**Finding the thickness of a film with (11-20) faces that gives Ca2P (R-3m) a target mean nearest-neighbour distance**

I look for the thickness of a film with (11-20) faces at which the mean nearest-neighbour distance of Ca2P (R-3m) comes to 2.784 Å, within 0.002 Å, using PBE in SIESTA. I could only run the calculations at 6.2, 10.4, 14.6 and 18.7 Å.

My first run is at 18.7 Å and yields 2.797 Å. At the extreme setting used first, the computed value is too high. The remaining settings lie on a single side, and 14.6 Å is taken next. It gives 2.785 Å. That is close enough to the target of 2.784 Å, and the search ends here.